We're looking through 10 crystals of two elements for a band gap of 4.052 eV, with a tolerance of 0.200 eV. The band gap of each candidate is calculated with HSEsol in VASP as we go. For the structures, we used ones already relaxed with PBEsol, a separate method from the one used here. Each candidate comes with a known mean atomic mass:

```json
[
  {"candidate": "TiZn", "structure": "CsCl type", "mean atomic mass (u)": 56.62},
  {"candidate": "Si5Ge", "structure": "Imm2", "mean atomic mass (u)": 35.51},
  {"candidate": "SiO2", "structure": "Pbcn", "mean atomic mass (u)": 20.03},
  {"candidate": "SnO2", "structure": "P3_221", "mean atomic mass (u)": 50.24},
  {"candidate": "CdSe2", "structure": "Pa-3", "mean atomic mass (u)": 90.12},
  {"candidate": "ZnSe", "structure": "wurtzite", "mean atomic mass (u)": 72.18},
  {"candidate": "PbSe", "structure": "rock salt", "mean atomic mass (u)": 143.09},
  {"candidate": "CdTe", "structure": "rock salt", "mean atomic mass (u)": 120.00},
  {"candidate": "TaAs", "structure": "zinc blende", "mean atomic mass (u)": 127.94},
  {"candidate": "Cu2S", "structure": "antifluorite", "mean atomic mass (u)": 53.05}
]
```

We can lean on earlier results here. For crystals of two elements, a higher mean atomic mass mostly comes with a smaller band gap. First up is Cu2S, at 0.335 eV. The result lies below the target. The next candidate therefore has a lower mean atomic mass, namely SiO2 at 20.03 u, and gives 7.655 eV. Taking a straight line through the last two results, the target lands at a mean atomic mass near 36.28 u, so we try Si5Ge, at 35.51 u, and get 1.067 eV. So this is where the search ends up after three runs. From the results so far and the rule we used to steer it, the crystal we want should have a mean atomic mass between 20.03 u and 35.51 u, with 4.052 eV as the goal. None of the candidates we haven't tried yet falls inside that range. The closest result was for Si5Ge, at 1.067 eV.